**Search over strain along [001] under uniaxial stress for a target mean nearest-neighbour distance in ZnInPt (Imma)**

Calculations with PBEsol in VASP 6.6.1 were run to find the strain along [001] under uniaxial stress that brought the mean nearest-neighbour distance of ZnInPt (Imma) to 2.7177 Å within 0.0020 Å. The available runs covered -2.4, -1.2, 0, +1.2 and +2.4 %, and nothing in between or beyond.

The starting point was +1.2 %. The result was 2.7243 Å. It was known that stretching a crystal usually moves its atoms apart. As the current value was too high, the search moved to -1.2 %, which gave 2.7051 Å. A linear estimate from the last two results put the target at about +0.4 %. The run was made at 0 %, the closest setting, and gave 2.7187 Å. The tolerance was met, and the search ended here.